At which pressure does the density of Sb (diamond) reach 4.74 g/cm³, within 0.02 g/cm³? Calculations with PBE in the unnamed plane-wave code are used to find out. The accessible settings are limited to -2, -1, 0, 0.3, 0.7, 1.5, 3, 5, 7.5 and 10 GPa.

The first run, at 3 GPa, gives 5.15 g/cm³. It is established that pressure raises the density. With the value so far too high, the search continues at 0 GPa. The result is 4.74 g/cm³. This is within the tolerance, and the search ends.